Data on Si2Ge3Sn (I-4m2): shear strain between [100] and [001] and the resulting minimum direct gap

This section records a search for the shear strain between [100] and [001] that brings the minimum direct gap of Si2Ge3Sn (I-4m2) to 0.769 eV, with a tolerance of 0.004 eV. All runs use HSE06 in VASP. The geometries were taken from an earlier relaxation with PBE. Calculations are available only at the following settings: 0, +1.2, +2.4 and +3.6 %.

Starting at 0 %, the result is 0.782 eV.

The first run was made at a setting at one end of the range, and its value was too high, so only settings on one side remain. The next run therefore uses +2.4 %, which gives 0.742 eV.

A linear estimate based on the last two runs gives about +0.8 %. Taking the nearest available setting, +1.2 %, the result is 0.772 eV.

This is within the tolerance, and the search ends after three runs.